The aim of this search is to find the biaxial strain in the (010) plane at which the mean nearest-neighbour distance of GaInSbAs (Pmm2) reaches 2.6071 Å, within 0.0020 Å. The question is answered with PET-OMat-S calculations in UPET 0.3.1. Only the settings -1.5, -0.75, 0, +0.75 and +1.5 % are available for the runs.

At -0.75 %, the first run gives a value of 2.6159 Å. So far the value is too high. Since stretching a crystal usually moves its atoms apart, the next setting should lie on the side that corrects this, and -1.5 % was chosen. It gave 2.6065 Å. The value now agrees with the target of 2.6071 Å within the tolerance, and the search is complete after two runs. By interpolation between the calculated results, exactly 2.6071 Å would correspond to a setting of about -1.452 %.